The aim is to find, among 14 crystals of space group I-4m2, one with a minimum optical phonon frequency of 118.58 cm⁻¹ within 6.00 cm⁻¹. Candidates are calculated one after the other with PET-OMat-S in UPET 0.3.1.

For each candidate, the bulk modulus from earlier calculations is given in the table.

```
candidate	bulk modulus (GPa)
FeCo2Ni	178.48
Al2CuAsSe2	65.10
Al2InAs2P	64.43
Si2GeC3	191.91
ZrCoRuSi2	176.92
CaMnFeP2	83.09
LaCoNiGe2	103.12
LaMnRuSi2	114.72
Mn2HgTe3	32.30
Ti2Ru2CN	200.08
MgCdNi4O8	129.29
La2Ga5In5Co	42.53
NbGaCu4O8	70.06
In2BP3	79.05
```

The choice is guided by earlier results for crystals of space group I-4m2, in which a higher bulk modulus mostly coincides with a higher minimum optical phonon frequency.

The first candidate is La2Ga5In5Co, with a minimum optical phonon frequency of 24.45 cm⁻¹. This lies below the target. With its higher bulk modulus of 129.29 GPa, MgCdNi4O8 is calculated next and gives 121.71 cm⁻¹. This result lies within the tolerance, so this crystal is the one looked for.